## Which of the crystals that contain oxygen has the wanted transverse speed of sound

This entry records a search among 16 crystals that contain oxygen for a transverse speed of sound of 2.485 km/s, within 0.100 km/s. I run PBEsol in VASP for one candidate at a time.

I list the volume per atom of each candidate here, as known from earlier calculations.

```
candidate,structure,volume per atom (Å³)
CsBrO3,R3m,19.62
MnNiAs2O6,R3m,11.80
SnSiO4,I4_1/a,9.78
SrMnO3,cubic perovskite,10.89
ZrSi2GeO8,C2/m,9.43
CaAlPO,P6_3mc,17.29
BaO,zinc blende,25.14
AlInO3,Imma,9.99
Al2CO,R3m,11.39
MgO,rock salt,9.33
Mg3Al2O6,R3m,10.51
Rb2NaTi2AgO6,C2,15.00
MgZn2CdO4,R3m,12.84
BaCrO3,cubic perovskite,11.72
Hf2GeSnO8,Immm,11.60
TaAlPb2O6,Fm-3m,12.00
```

In earlier results for crystals that contain oxygen, the volume per atom and the transverse speed of sound mostly move in opposite directions, with a larger volume per atom usually meaning a lower transverse speed of sound. This guides my choice.

My first calculation is for TaAlPb2O6. The result is 3.136 km/s. Too high, so I move to a larger volume per atom and pick Rb2NaTi2AgO6 (15.00 Å³). The result is 1.807 km/s. The last two results define a straight line that reaches the target at a volume per atom of about 13.47 Å³. Of the candidates not yet calculated, MgZn2CdO4 (12.84 Å³) is closest, and its result is 2.444 km/s. So this is the one, found after three runs.